The question is which of 11 crystals that contain sulfur has a shear modulus of 17.55 GPa to within 0.80 GPa. The shear modulus is obtained candidate by candidate from r2SCAN+D3(BJ) calculations in the unnamed plane-wave code. From earlier calculations, the formation energy of each candidate is already known, and the values are listed below.

| candidate | formation energy (eV/atom) |
|---|---|
| CSO (R3m) | -0.6016 |
| ThSe2S (Pm) | -1.6691 |
| Hf3Se5S (Cm) | -1.6080 |
| CS2 (rutile) | 0.2062 |
| Ga4Te3S (Cm) | -0.4844 |
| WMoSe2S2 (P-6m2) | -0.8303 |
| Au2C2SN2O (Pm) | 0.1001 |
| TiSn2Te2S4 (C2/m) | -0.6521 |
| Al4TeSeS2 (P3m1) | -0.7818 |
| Ti3TeS5 (Cm) | -1.3118 |
| ZrHf2Te2S4 (C2/m) | -1.5789 |

Within crystals that contain sulfur, those with a higher formation energy have in earlier results mostly shown a lower shear modulus, so the formation energy serves as a guide when choosing among the candidates.

The first candidate is WMoSe2S2, whose shear modulus comes out at 40.88 GPa. Since the result is above the target, we turn to a crystal with a higher formation energy, namely CS2 (0.2062 eV/atom). It gives 2.07 GPa. As this falls short, the next choice is TiSn2Te2S4, whose formation energy of -0.6521 eV/atom is lower, and its result is 17.22 GPa. We have therefore found the crystal in question and can stop here.